Search over share of Re replaced by Fe for a target density of states near the Fermi level in TiRe (CsCl type)

Calculations with PBEsol in FLEUR were run to find the share of Re replaced by Fe that brought the density of states near the Fermi level of TiRe (CsCl type) to 0.445 states/eV per atom within 0.020 states/eV per atom. Runs were restricted to 0, 25, 50, 75 and 100 %.

At 25 %, the initial run yielded 0.773 states/eV per atom. The first value was above the target. A probe at 50 % was made next and yielded 0.685 states/eV per atom.

The last step went the right way but not far enough, so the next run was at 75 %. It gave 0.571 states/eV per atom. Moving further in the same direction, a run at 100 % yielded 0.446 states/eV per atom. This was within the tolerance, and the search ended after four runs.